Among 11 crystals of three elements, one with a c-axis lattice thermal conductivity at 300 K of 25.72 W/(m K), within 2.00 W/(m K), is sought. Each candidate gets a separate PBEsol calculation in VASP 6.6.1. The transverse speed of sound of every candidate is known from earlier calculations:

| candidate | transverse speed of sound (km/s) |
|---|---|
| KYTe2 (R-3m) | 1.99 |
| TlBiTe2 (R-3m) | 1.60 |
| GaInN2 (I-42d) | 3.37 |
| InAsS4 (I-4) | 1.73 |
| BaSb2O6 (P-31m) | 2.73 |
| Al4Sb3As (P3m1) | 2.68 |
| GaCuO2 (R-3m) | 3.13 |
| MgZnO2 (P-4m2) | 3.15 |
| CdGeP2 (I-42d) | 2.83 |
| InAlSb2 (R3m) | 2.21 |
| ScBS3 (R-3c) | 3.50 |

In earlier results for crystals of three elements, those with a higher transverse speed of sound mostly have a higher c-axis lattice thermal conductivity at 300 K. The choice of candidate follows this trend.

First calculated is CdGeP2: 13.15 W/(m K). The value falls short of the target, which points to a higher transverse speed of sound. GaInN2, with 3.37 km/s, gives 57.96 W/(m K). Drawing a straight line through the two latest points gives a transverse speed of sound near 2.98 km/s, so GaCuO2 (3.13 km/s) is next. It gives 41.42 W/(m K). After three runs, the search stops without a result. The results and the search rule place the wanted transverse speed of sound between 2.83 km/s and 3.13 km/s. None of the untried candidates lies in this interval. The nearest value came from CdGeP2: 13.15 W/(m K).